### Finding the pressure that gives HfTiMo2Si4 (Pmm2) a prescribed volume per atom

The question to be answered is at which pressure the volume per atom of HfTiMo2Si4 (Pmm2) reaches 15.43 Å³, within 0.03 Å³. It is answered by calculations with PET-OMat-S in UPET 0.3.1. It is assumed that runs are possible at 0, 1.5, 3, 4.5 and 6 GPa and at no other settings.

The first run, at 0 GPa, gives 15.59 Å³. The next setting is fixed by the observation that pressure lowers the volume per atom. As the present value is too high, the run is made at 1.5 GPa. It gives 15.43 Å³. This is within the tolerance, and the search is ended.